The question is at which biaxial strain in the (001) plane the minimum direct gap of Bi2SeO2 (I4/mmm) reaches 1.265 eV, within 0.020 eV. I answered it with PBE+D4 calculations in CP2K 2026.2. The setup allows runs at 0, +0.75, +1.5 and +2.25 % and at no other settings.

The first setting is +0.75 %. The result is 1.379 eV. This is above the target, and the direction is not yet known. A second run at +1.5 % gives 1.273 eV. The result is within the tolerance. The search is finished after two runs.